Question: which of 12 crystals of two elements has a mean nearest-neighbour distance of 1.8797 Å, within 0.0400 Å? The mean nearest-neighbour distance is calculated with PBE in VASP, one candidate at a time.

Candidates and their known mean atomic mass:

| candidate | structure | mean atomic mass (u) |
|---|---|---|
| GaFe3 | Cu3Au type | 59.3 |
| Ca2Bi | I4/mmm | 96.4 |
| TiMo | Pmm2 | 71.9 |
| TiS | rock salt | 40.0 |
| YB2 | I4/mmm | 36.8 |
| RuRe | R-3m | 143.6 |
| CrSb2 | I4/mcm | 98.5 |
| AgCl | zinc blende | 71.7 |
| Li2Se | antifluorite | 31.0 |
| NiS | zinc blende | 45.4 |
| Al3In | Cu3Au type | 48.9 |
| SrGa3 | Cu3Au type | 74.2 |

In crystals of two elements, the mean nearest-neighbour distance is mostly larger where the mean atomic mass is higher. Earlier results show this, and we use it to choose.

1. For NiS, the first candidate, the calculation gives 2.1855 Å.
2. The last result is too high. So a crystal with a lower mean atomic mass is next: YB2, with 36.8 u. It gives 1.8877 Å.

This is the crystal that was sought.